Which of 9 crystals that contain germanium has a maximum zone-centre phonon frequency without LO shift of 251.4 cm⁻¹, within 5.0 cm⁻¹? Candidates are calculated one at a time with PET-OMat-S in UPET.

Known volumes per atom of the candidates, taken from earlier calculations:

| candidate | structure | volume per atom (Å³) |
|---|---|---|
| Hf2TaNbGe4 | Pmmm | 17.997 |
| LaGePb | P-6m2 | 29.180 |
| ZrPdGe2 | Pmc2_1 | 18.084 |
| CuGe2Te2Se | Imm2 | 25.930 |
| HfNiSiGe | Pm | 15.714 |
| Ti3Co3SiGe2 | P-6 | 13.521 |
| SiGe2Pb | P-4m2 | 27.156 |
| Mn3Co2RuGe6 | Cmmm | 14.992 |
| PtGe3Te2SeS | Pm | 23.155 |

For crystals that contain germanium, past results show a larger volume per atom usually together with a lower maximum zone-centre phonon frequency without LO shift. Candidates are picked accordingly.

Starting with PtGe3Te2SeS, the result is 233.7 cm⁻¹.

Since this falls short, a candidate with a smaller volume per atom is chosen: ZrPdGe2 (18.084 Å³), which returns 228.8 cm⁻¹.

This goes the wrong way, with ZrPdGe2 further from the target than the previous candidate. More than volume per atom matters here, and the search carries on. With the value too low, HfNiSiGe comes next for its smaller volume per atom of 15.714 Å³, and it gives 350.8 cm⁻¹.

A linear estimate from the last two results places the target near a volume per atom of 17.645 Å³. The closest remaining candidate is Hf2TaNbGe4 (17.997 Å³), which gives 250.9 cm⁻¹.

Close enough to 251.4 cm⁻¹. This crystal is the one, found after four runs.